# Which strain along [111] under uniaxial stress gives BaSrTi2O6 (Fm-3m) the wanted maximum zone-centre phonon frequency without LO shift

For BaSrTi2O6 (Fm-3m), the strain along [111] under uniaxial stress is varied until the maximum zone-centre phonon frequency without LO shift reaches 778 cm⁻¹, within 2 cm⁻¹. Each value comes from PBEsol in the unnamed plane-wave code. Settings available for runs: -3, -1.5, 0, +1.5 and +3 %. Intermediate values are not covered.

At 0 %, the calculation gives 788 cm⁻¹. Too high, but one run alone gives no direction. A second run at +3 % gives 767 cm⁻¹. A straight line through the last two runs reaches the target at about +1.4 %. The nearest available setting is +1.5 %, which gives 778 cm⁻¹. This meets the target of 778 cm⁻¹ within tolerance, and the search ends after three runs in total.

The table below lists all runs described above, in the order in which they were made.

```
strain (%)	max. phonon at Γ, no LO shift (cm⁻¹)
0	788
3	767
1.5	778
```